Goal: find the strain along [010] under uniaxial stress that brings the transverse strain of HfTiPb2O6 (Pmm2) to -0.391 %, give or take 0.090 %. Method: SevenNet-l3i5, code: SevenNet 0.13.0. Calculations can be done at -2, -1, +1 and +2 %, and at no other setting.

Starting point: -1 %, which gives 0.498 %. The value so far is too high. Since a crystal that is stretched in one direction usually shrinks across it, the next setting to try is +2 %, which gives -0.757 %. Fitting a straight line to the last two runs gives an estimate of about +1.1 %. We take +1 %, as close as we can get, and obtain -0.408 %. This is close enough to the target of -0.391 %, and the search stops after three runs.